Task: among 11 crystals that contain fluorine, find one with a volume per atom of 11.9 Å³, within 0.3 Å³. Each candidate is calculated in turn with PBE+U in VASP.

The table below gives the known mean atomic mass of each candidate.

| candidate | mean atomic mass (u) |
|---|---|
| NaMnCuF6 (P4_2nm) | 28.38 |
| Li2FeCuF7 (Imma) | 24.21 |
| Ta4Mn3O12F2 (R-3m) | 53.27 |
| Rb3MnCu2F9 (P4/mmm) | 40.63 |
| KTl2NiF6 (C2/m) | 62.05 |
| GdTi2F11 (Ibam) | 33.00 |
| Cs3MnF6 (P-1) | 56.77 |
| Ni6OF11 (Amm2) | 32.06 |
| VWO3F2 (Cmcm) | 45.82 |
| Rb3ZnCo2F9 (Cm) | 40.71 |
| Gd3B2O6F3 (C2/c) | 46.17 |

The rule for crystals that contain fluorine is simple. A higher mean atomic mass mostly comes with a larger volume per atom. So mean atomic mass guides the search.

Ta4Mn3O12F2 is calculated first. Its volume per atom is 13.4 Å³. Above the target. The next candidate, Gd3B2O6F3, has a lower mean atomic mass of 46.17 u. It gives 11.9 Å³. The result meets 11.9 Å³. This is the crystal we sought, found after two runs.